To find the share of S replaced by Se that gives ZrS2 (single layer) a band gap of 1.089 eV within 0.020 eV, I ran a series of GFN1-xTB calculations with tblite. Only a fixed set of settings could be run, namely 0, 25, 50, 75 and 100 %.

A first run at 50 % resulted in 0.749 eV.

The result lay below the target, and with only one run the direction was unclear. A run at 0 % gave 1.075 eV. With this value inside the tolerance, I ended the search, having made two runs.